The aim here is to find the pressure at which the lattice parameter a of Si2Sn3Pb3 (Pmm2) equals 4.428 Å to within 0.004 Å. The calculations use PET-OMat-S as implemented in UPET. Calculations are available only at 0, 0.5, 1 and 2 GPa.

At 0 GPa, the starting point, the value is 4.447 Å. So far the value is too high. It is known that pressure usually shortens the lattice parameters. The next run accordingly used 0.5 GPa and obtained 4.428 Å. The run at 0.5 GPa gives 4.428 Å, which meets the target of 4.428 Å. The search took two runs.